At which thickness of a film with (110) faces does AlIr (CsCl type) attain a density of states near the Fermi level of 0.794 states/eV per atom, within 0.020 states/eV per atom? PBE calculations in CP2K address this. Geometry relaxation had been carried out with LDA before these calculations. Runs are available at 4.2, 6.3, 8.4 and 10.5 Å and at no intermediate values.

The first run, at 10.5 Å, gives 0.344 states/eV per atom. An initial calculation at the limit of the range gave a value below the target. Only settings in one direction are therefore left, and 8.4 Å follows with 0.403 states/eV per atom.

The last step went the right way but not far enough, so 6.3 Å is next. It gives 0.509 states/eV per atom. Still short of the target after a step in the right direction, the search continues at 4.2 Å, yielding 0.783 states/eV per atom. This value is within the tolerance, and the search stops here after four runs.